How to tune the volume per atom of LiSiNO (Pca2_1) through the strain along [010] under uniaxial stress

Our goal is a volume per atom of 9.955 Å³ for LiSiNO (Pca2_1), within 0.010 Å³, and the setting we can change is the strain along [010] under uniaxial stress. We find it by running PBE calculations in VASP 6.6.1. To answer this, we work with a short list of settings: -3.6, -2.4, -1.2 and 0 %. No other settings can be used for the runs.

As a starting point we choose -3.6 %, and the calculation gives 9.795 Å³. The value so far is too low. We know that stretching a crystal usually gives it more volume, so the next setting should lie on the side this points to. We try -2.4 %, which gives 9.878 Å³. The last two runs define a straight line, and that line reaches the target near -1.3 %. The closest setting on offer is -1.2 %. It gives 9.960 Å³. We have reached 9.955 Å³ within the tolerance, and the search ends here.